# Matching a wanted transverse speed of sound within crystals of space group P4/mmm that contain platinum

Among 11 crystals of space group P4/mmm that contain platinum, one with a transverse speed of sound of 2.81 km/s, within 0.05 km/s, is sought. Candidates are calculated one at a time with MACE-MPA-0 in MACE.

Earlier calculations give the following values of mean nearest-neighbour distance for the candidates:

| candidate | mean nearest-neighbour distance (Å) |
|---|---|
| Fe2Ni3Pt | 2.5391 |
| Ni2PdPt | 2.6301 |
| InAgPt2 | 2.8697 |
| Al2PtIr | 2.6385 |
| AlCuPt6 | 2.7549 |
| FeCo2Pt | 2.6031 |
| InAgPt6 | 2.8348 |
| CoPt | 2.6648 |
| Al4CoPt | 2.4780 |
| CoPtSn4 | 2.7289 |
| CoNi6Pt | 2.4973 |

In earlier results for crystals of space group P4/mmm that contain platinum, the transverse speed of sound is mostly lower where the mean nearest-neighbour distance is larger. Candidates are chosen accordingly. For InAgPt2, the first candidate, the transverse speed of sound is 1.83 km/s. Too low. Next is FeCo2Pt, whose mean nearest-neighbour distance is smaller at 2.6031 Å, giving 2.79 km/s. The target of 2.81 km/s is met by FeCo2Pt, with 2.79 km/s, after two runs.